# Identifying, among crystals that contain fluorine, a crystal of given band gap

Which of 12 crystals that contain fluorine has a band gap of 10.67 eV, within 0.20 eV, is determined by calculating the band gap of one candidate at a time with PBE0@PBE in GPAW 26.7.0. Structural relaxation preceded the calculations and was carried out with PBEsol. For each candidate, the mean atomic mass is known in advance. The values are as follows.

| candidate | structure | mean atomic mass (u) |
|---|---|---|
| Ca2PbF6 | P-3m1 | 44.59 |
| Cs4IClF2 | P4/mnc | 91.50 |
| NaPF6 | R-3 | 20.99 |
| NaAsF6 | R-3 | 26.49 |
| BaHgF4 | R-3m | 68.99 |
| K2MgCl2F2 | I4/mmm | 30.20 |
| Ca4BrClF6 | Pm | 32.47 |
| PtPbF6 | R-3m | 64.53 |
| LiF | rock salt | 12.97 |
| Cs2GeF6 | Fm-3m | 50.27 |
| LaSF | P4/nmm | 63.32 |
| LiAg3H4F8 | R-3m | 30.41 |

Among crystals that contain fluorine, a higher mean atomic mass has in earlier results mostly gone with a smaller band gap, and the choice is made accordingly.

1. For the first candidate, NaAsF6, the band gap comes out as 8.63 eV.
2. As the result lies below the target, LiF is chosen next for its lower mean atomic mass of 12.97 u. It yields 12.32 eV.
3. Joining the two latest results by a straight line gives a mean atomic mass of roughly 19.02 u for the target. Among those left, NaPF6, with 20.99 u, lies nearest. Its result is 10.65 eV.

The value is within the tolerance of the target, so this is the crystal that was looked for, and three runs were needed.